This search finds the biaxial strain in the (001) plane that gives Cs2SeBr6 (Fm-3m) a mean nearest-neighbour distance of 2.8337 Å, within 0.0005 Å. Each run is a PBEsol calculation in the unnamed code. Only the settings -1, -0.5, 0, +0.5 and +1 % can be computed.

Run one, at 0 %: 2.8431 Å. So far the result is too high. Because stretching a crystal usually moves its atoms apart, the search moves to -0.5 %. The result there is 2.8386 Å. A straight line through the two latest results meets the target near -1.04 %, so the next run uses -1 % and gives 2.8340 Å. The result lies close enough to 2.8337 Å, within the tolerance, and the search is complete.